Which of 17 crystals of space group Pmm2 has a maximum zone-centre phonon frequency without LO shift of 390.87 cm⁻¹, within 10.00 cm⁻¹? I calculated the maximum zone-centre phonon frequency without LO shift with PET-OMat-S in UPET, one candidate at a time.

For each candidate, the mean nearest-neighbour distance is known from earlier calculations. Here are the values.

```
candidate     mean nearest-neighbour distance (Å)
Co3Ni3Sn2                                  2.5545
HfTiMo2Si4                                 2.5929
Al8As7P                                    2.4576
ZrTiTa2Si4                                 2.6125
Co3Ni2Pt3                                  2.5697
RuMoSiGe                                   2.5729
V2SnPbH2                                   2.2089
TaNb3As2N2                                 2.4071
Ga2In2SbAs2P                               2.5438
TiNbW2Si4                                  2.5812
HfTaAl4Co6                                 2.5368
MgCdPCl                                    2.4978
TaNb3Bi2As2                                2.7229
CuAuSb                                     2.7086
CdPbTeSe                                   2.8308
Ti2NbMoSi4                                 2.6114
Ti3TaSi4                                   2.6588
```

For crystals of space group Pmm2, earlier results show a clear tendency: a larger mean nearest-neighbour distance mostly comes with a lower maximum zone-centre phonon frequency without LO shift. I let this guide the choice.

First up is RuMoSiGe, with a maximum zone-centre phonon frequency without LO shift of 329.77 cm⁻¹. Falling short of the target, I turned to a crystal with a smaller mean nearest-neighbour distance, HfTaAl4Co6 at 2.5368 Å. It gives 349.01 cm⁻¹. The result is below the target, so I picked MgCdPCl, whose mean nearest-neighbour distance is smaller at 2.4978 Å. It gives 384.86 cm⁻¹. This crystal fits the target of 390.87 cm⁻¹, and I stopped there after three runs.